## Determination of the share of Se replaced by S that sets the lattice parameter b of ZrHfSnSe6 (single layer)

Target: a lattice parameter b of 19.4081 Å for ZrHfSnSe6 (single layer), within 0.0400 Å. Parameter: share of Se replaced by S. Method: PET-OMat-S in UPET. Calculations are available only at the following settings: 0, 16.7, 66.7, 83.3 and 100 %.

Run 1 at 100 % gives 19.2821 Å.

Starting from an end setting gave a result that is too low. The search therefore proceeds in the one direction left open, to 83.3 %, where the result is 19.4028 Å. The result is within the tolerance, so no further runs are needed. Total: two runs.